**Tuning the density of InN (rock salt) by share of In replaced by Sc**

For InN (rock salt), the share of In replaced by Sc is sought at which the density equals 4.252 g/cm³ to within 0.200 g/cm³. The runs are done with PET-MAD-S 1.6 in UPET 0.3.1. The available settings are limited to 0, 25, 50, 75 and 100 %.

At 25 %, the first result is 7.534 g/cm³. The value is above the target. To find the direction, a second run is made at 0 %, giving 8.495 g/cm³. That step led away from the target, so the search turns to 50 % and obtains 6.506 g/cm³.

The direction was correct, the step too short. A run at 75 % gives 5.444 g/cm³. Since the target was not yet reached, the search goes further to 100 %, which gives 4.361 g/cm³. This lies within the tolerance of the target, so the search ends.